Finding a crystal with a set effective hole mass among crystals of space group C2

Out of 17 crystals of space group C2, we wanted the one whose effective hole mass is 1.33 mₑ, give or take 0.09 mₑ. Each candidate was calculated in turn with PBE, using VASP 6.6.1.

Earlier calculations give the minimum direct gap for every candidate, listed here:

| candidate | minimum direct gap (eV) |
|---|---|
| Al5Sb2As3 | 1.41 |
| Hg4GeSnSe8 | 0.32 |
| LuB3O6 | 5.38 |
| Si5Ge6Sn | 0.62 |
| Na6TeSCl2 | 2.17 |
| YSc4InN6 | 1.46 |
| Si2GeSn3N8 | 1.02 |
| Ga3In2P5 | 1.03 |
| Ag6TeSCl2 | 0.50 |
| GeC2O6 | 4.51 |
| Si2SnS6 | 1.57 |
| LiTaNbAgO6 | 2.65 |
| ZnAl2P2I2 | 1.60 |
| Ga3In2N5 | 0.52 |
| TeSe5 | 0.92 |
| Al7As4P3 | 1.70 |
| Mg2C2S3O3 | 2.57 |

Among crystals of space group C2, a larger minimum direct gap has mostly gone with a larger effective hole mass in earlier results. I used that to guide the choice.

The first candidate is Al7As4P3, and its effective hole mass comes out at 0.28 mₑ. Since the value falls short, the next candidate is LiTaNbAgO6, whose minimum direct gap of 2.65 eV is larger. The result is 2.43 mₑ. The last two results, joined by a straight line, reach the target at a minimum direct gap near 2.16 eV. Na6TeSCl2 is the nearest remaining candidate, at 2.17 eV, and comes out at 1.32 mₑ. That is close enough to 1.33 mₑ, so the search stops with this crystal.